Finding the biaxial strain in the (001) plane that gives ZrO2 (I4_1/amd) a chosen density

Our task concerns ZrO2 (I4_1/amd). We look for the biaxial strain in the (001) plane at which its density is 4.84 g/cm³, within 0.01 g/cm³. The calculations use PBEsol and run in the unnamed code. Keep in mind that only a few settings are available. They are -1, 0, +1 and +2 %.

Our starting point is 0 %. There the calculation gives 4.81 g/cm³.

The current value is too low. Here the physics helps, since stretching a crystal usually lowers its density. The next setting is therefore -1 %. It gives 4.84 g/cm³.

The result is close enough to the target of 4.84 g/cm³. We can stop the search now.